We are looking for a crystal among 11 crystals that contain molybdenum whose formation energy is -0.7388 eV/atom, give or take 0.0400 eV/atom. Each candidate is calculated separately with optB88-vdW in SIESTA. The table below lists the mean nearest-neighbour distance of each candidate, taken from earlier calculations.

| candidate | mean nearest-neighbour distance (Å) |
|---|---|
| WMoO5 (I4mm) | 1.8802 |
| VMo (CsCl type) | 2.6621 |
| NbMoN2 (R-3m) | 2.2001 |
| WMoS4 (R3m) | 2.4331 |
| MoN (P6_3mc) | 2.1593 |
| ZrMoSi4 (Cmme) | 2.6518 |
| TaNbMo2 (P2/m) | 2.7705 |
| NbMoSi4 (Cmme) | 2.6626 |
| WMoTe4 (Cc) | 2.7675 |
| MoSnS4 (P2/m) | 2.4687 |
| MoN (WC type) | 2.1947 |

For crystals that contain molybdenum, earlier results suggest that the mean nearest-neighbour distance and the formation energy rise together: a larger mean nearest-neighbour distance mostly means a higher formation energy. The choice of candidate follows this rule. We start with NbMoSi4, which gives -0.3154 eV/atom. Too high. We pick WMoS4, whose mean nearest-neighbour distance is smaller at 2.4331 Å, and obtain -1.1825 eV/atom. From a straight line through the last two results, the target should sit at a mean nearest-neighbour distance of about 2.5505 Å. MoSnS4, with 2.4687 Å, is the nearest remaining candidate and gives -0.7363 eV/atom. That matches the target within the tolerance, and the search ends with this crystal.